The question to be answered is at which pressure the lattice parameter a of ZrHf2SiSe8 (Amm2) reaches 5.213 Å, within 0.001 Å. It is answered by calculations with PBE+D3(BJ) in GPAW 26.7.0. Only a limited set of settings is available for the calculations, namely 0, 0.5, 1 and 1.5 GPa.

A first run is made at 0 GPa, and a value of 5.224 Å is obtained.

The next setting is fixed by the observation that pressure usually shortens the lattice parameters. As the present value is too high, the run is made at 1 GPa. It gives 5.215 Å.

The target has been approached but not reached. Continuing in the same direction, 1.5 GPa is chosen, and 5.209 Å is obtained.

The target of 5.213 Å cannot be met with the available settings. It falls between the results for the adjacent settings 1 GPa and 1.5 GPa, neither of which is close enough. The setting 1 GPa is the nearest, with 5.215 Å. By straight-line interpolation, the target would be reached at about 1.17 GPa.